We look for a crystal among 16 films with (001) faces with a density of states near the Fermi level of 0.71 states/eV per atom, to within 0.07 states/eV per atom. Each candidate is calculated separately, using r2SCAN+SOC in the unnamed plane-wave code.

Earlier calculations have already provided the mean nearest-neighbour distance of these candidates. They are listed here.

| candidate | crystal structure | film | mean nearest-neighbour distance (Å) |
|---|---|---|---|
| Pt(001) | fcc | 7.9 Å | 2.7433 |
| Pd(001) | fcc | 11.6 Å | 2.7512 |
| ZrN(001) | rock salt | 4.6 Å | 2.2178 |
| CaRu4Sn6(001) | I-42m | 14.7 Å | 2.6707 |
| Hf2TiCN2(001) | I4/mmm | 6.9 Å | 2.1742 |
| Nb(001) | bcc | 4.9 Å | 2.7366 |
| Cu3Sn(001) | Pmmn | 9.6 Å | 2.5711 |
| Ta4NbC4(001) | I4/m | 4.4 Å | 2.1483 |
| InTe(001) | rock salt | 18.9 Å | 3.0814 |
| HfTi4N4(001) | I4/m | 8.4 Å | 2.0491 |
| Y(001) | – | 10 Å, Y at the surface | 3.4739 |
| HfC(001) | rock salt | 11.6 Å | 2.2737 |
| Nb2W(001) | I4/mmm | 14.6 Å | 2.7605 |
| AlAu2(001) | – | 9 Å, Au at the surface | 2.7129 |
| ThB12(001) | Fm-3m | 11.3 Å | 1.7849 |
| HfTa2C3(001) | I4/mmm | 13.5 Å | 2.1922 |

To choose the next candidate, the workflow relies on earlier results for films with (001) faces: in these, a larger mean nearest-neighbour distance mostly comes with a higher density of states near the Fermi level.

First up is HfTi4N4(001), with a result of 0.45 states/eV per atom.

The result is below the target. We move to a crystal with a larger mean nearest-neighbour distance, ZrN(001) at 2.2178 Å, and obtain 0.46 states/eV per atom.

The target lies above this result, so the search continues with HfC(001), which has a larger mean nearest-neighbour distance of 2.2737 Å. It yields 0.12 states/eV per atom.

Here the rule of thumb fails: the result for HfC(001) lies further from the target. The mean nearest-neighbour distance is only part of the picture, and the search continues. Since the value is too low, we pick CaRu4Sn6(001), whose mean nearest-neighbour distance is larger at 2.6707 Å. The calculation gives 0.69 states/eV per atom.

This crystal therefore meets the target of 0.71 states/eV per atom, and the search is complete after four runs.